For Ge (diamond), the share of Ge replaced by Al is sought that gives a density of states near the Fermi level of 0.36 states/eV per atom to within 0.02 states/eV per atom. Each setting is evaluated with GFN1-xTB in tblite. Runs can be carried out at 0, 3.12, 6.25 and 12.5 %, and at no other settings.

The first run, at 6.25 %, gives 0.20 states/eV per atom. A second run at 0 % serves to find the direction, as the first value is too low. This run yields 0.06 states/eV per atom. The last two runs, joined by a straight line, point to roughly 13.4 %. Since 12.5 % is the nearest setting available, it is calculated next and gives 0.37 states/eV per atom. This lies within the tolerance, and the search ends.